Aim: the biaxial strain in the (100) plane that brings the volume per atom of NbPd3 (I4/mmm) to 14.659 Å³, within 0.030 Å³. Method: PBEsol in GPAW 26.7.0. The protocol allows runs at -2.4, -1.2, 0, +1.2 and +2.4 % and at no other settings.

My first calculation is at 0 %, with a result of 14.965 Å³. The result so far is too high. Since stretching a crystal usually gives it more volume, I move to -2.4 %, which gives 14.669 Å³. This is within the tolerance, so I stop here.